At what pressure does the mean nearest-neighbour distance of ScInN2 (R-3m) come to 2.253 Å, within 0.001 Å? Calculations with PBEsol in SIESTA answer this. The available settings are limited to 0, 2, 4, 6 and 8 GPa.

Our first try is at 0 GPa, which gives 2.268 Å. Our current value is too high, and pressure usually brings the atoms closer together. The search therefore moves to 4 GPa, which gives 2.253 Å. The result falls within the tolerance, so the search is finished after two runs.